Which of 12 crystals of three elements has an elastic constant C44 of 14 GPa, within 2 GPa? To find out, the elastic constant C44 is calculated for one candidate at a time with SevenNet-0 in SevenNet.

Each candidate's volume per atom is available from earlier calculations, and the table that follows sets these values side by side.

```
candidate,structure,volume per atom (Å³)
Ba2TeO,R-3m,31.62
CsNaF2,R-3m,20.15
Al2FeRu,P4/mmm,12.85
ZrHf2N2,R3m,14.21
Cu3AgO2,R-3m,14.04
VW2N3,P-6m2,9.96
Zn2SnF6,P-62m,14.57
Zr3AlIn2,P4/mmm,21.39
Hf2AlN,R-3m,15.93
BaZrO2,R3m,21.03
MnFeNi6,P4/mmm,11.16
LuGaO3,R-3,11.81
```

Since earlier results for crystals of three elements show that a larger volume per atom mostly goes with a lower elastic constant C44, the volume per atom of each candidate serves as a guide in choosing which one to try.

For the first candidate, Zn2SnF6, the elastic constant C44 is found to be 19 GPa. That result is too high, so a crystal with a larger volume per atom comes next: Hf2AlN, whose volume per atom is 15.93 Å³. It gives 48 GPa. The result for Hf2AlN moved away from the target, against the rule of thumb, so the volume per atom is clearly not all that counts. The search continues nonetheless. Being above the target, the result points toward a larger volume per atom, so we calculate Zr3AlIn2 (21.39 Å³) and find 40 GPa. Since the value lies above the target, we turn to a crystal with a larger volume per atom, namely Ba2TeO with 31.62 Å³, and obtain 14 GPa. Because this result meets the target of 14 GPa within the tolerance, this crystal is the one the search was after.